At what pressure does the change in volume per atom of Li2Ag4O3 (P-3m1) come to −2.6 %, within 0.3 %? Calculations with PBEsol in SIESTA answer this. The available settings are limited to 2, 4, 6 and 8 GPa.

At 4 GPa, the first calculation yields −4.7 %. Too low so far. To see which way the value moves, we make a second run at 8 GPa, which gives −8.2 %. A linear estimate from the last two runs points to about 1.6 GPa. The nearest setting we can use is 2 GPa, and it gives −2.5 %. This is close enough to the target, and no further runs are needed.